We calculate the density of InBO3 (R-3c) with r2SCAN in VASP at several values of the biaxial strain in the (10-10) plane until it equals 5.77 g/cm³ within 0.01 g/cm³. Runs are possible only at -4.5, -3, -1.5 and 0 %.

A first run at −1.5 % yields 5.57 g/cm³. Value too low. Since stretching a crystal usually lowers its density, next: −3 %, giving 5.67 g/cm³.

A straight line through the last two runs reaches the target near −4.5 %. The nearest available setting, −4.5 %, gives 5.77 g/cm³. The target of 5.77 g/cm³ is met within the tolerance, and the search stops here.

The table lists every run above in order of execution.

```
strain (%)  density (g/cm³)
−1.5                   5.57
−3                     5.67
−4.5                   5.77
```